**Finding the biaxial strain in the (100) plane that gives Sn (I4_1/amd) its wanted volume per atom**

For Sn (I4_1/amd), we search for the biaxial strain in the (100) plane that yields a volume per atom of 27.10 Å³ within 0.03 Å³, running OFR2 calculations in VASP. Only the settings -0.8, 0, +0.8 and +1.6 % enter the calculations, so the answer must come from among them.

The search starts at 0 %, where the result is 26.89 Å³. The current result is too low, and stretching a crystal usually gives it more volume. The next run therefore uses +1.6 % and yields 27.26 Å³. A linear estimate places the target at about +0.91 %. Taking the nearest available setting, +0.8 %, we obtain 27.10 Å³. This meets the target of 27.10 Å³ within the tolerance, so no further runs are needed.